### Adjusting biaxial strain in its plane to reach a given band gap in LiBr (single layer)

At which biaxial strain in its plane does LiBr (single layer) have a band gap of 5.26 eV, within 0.01 eV? This is determined with PBEsol calculations in GPAW. Permitted settings for the runs are 0, +0.8, +1.6 and +3.2 %. Intermediate values are not available.

At 0 %, the result is 5.31 eV. The first run already used a setting at the end of the range, and its value came out too high. That leaves only the settings on one side of it, so the next run uses +0.8 %. It gives 5.26 eV. That meets the target within the tolerance. The search stops here after two runs.